**On the dependence of the maximum zone-centre phonon frequency without LO shift of C (diamond) on shear strain between [110] and [001]**

Calculations with PBEsol, run in Quantum ESPRESSO, are used to locate the shear strain between [110] and [001] at which the maximum zone-centre phonon frequency without LO shift of C (diamond) comes to 1365.9 cm⁻¹, with a tolerance of 3.0 cm⁻¹. Calculations are available at 0, +1.5, +3 and +4.5 % and at no other settings.

We begin at 0 %, where the calculation yields 1309.4 cm⁻¹. The first run was placed at one end of the range of settings, and its result came out too low. Only settings on one side are left to try, so the search moves to +1.5 %, which gives 1329.1 cm⁻¹. A linear estimate from the last two results puts the target near +4.3 %. The closest setting that can be used is +4.5 %, where the result is 1367.3 cm⁻¹. This lies within the tolerance of the target, and the search ends after three runs.